There are 11 crystals of three elements to choose from. We want one whose extinction coefficient at 193 nm is 2.48, within 0.10, and we calculate one candidate at a time with HSE06 in VASP 6.6.1.

Earlier calculations give the minimum direct gap of each candidate. The table below lists these values.

| candidate | structure | minimum direct gap (eV) |
|---|---|---|
| MgGeP2 | I-42d | 2.13 |
| MgSiO3 | Cmcm | 7.10 |
| MgPbP2 | I-42d | 1.15 |
| ZnSnP2 | I-42d | 1.71 |
| NaNbO3 | P4mm | 4.08 |
| LaInO3 | cubic perovskite | 4.54 |
| HfGeO3 | cubic perovskite | 2.90 |
| CuBSe2 | I-42d | 2.41 |
| SrSnO3 | Imma | 3.55 |
| GeSnO4 | I-4 | 4.95 |
| RbCdF3 | cubic perovskite | 6.78 |

We can make use of earlier results for crystals of three elements. In those, the minimum direct gap and the extinction coefficient at 193 nm mostly move in opposite directions, so a larger minimum direct gap points to a lower extinction coefficient at 193 nm.

1. First in line is GeSnO4. The calculated extinction coefficient at 193 nm is 0.49.
2. Too low. To bring the value up, we move to a smaller minimum direct gap. The next candidate is MgPbP2 with 1.15 eV, and it gives 2.46.

That value is near enough to the target, and we stop here with this crystal.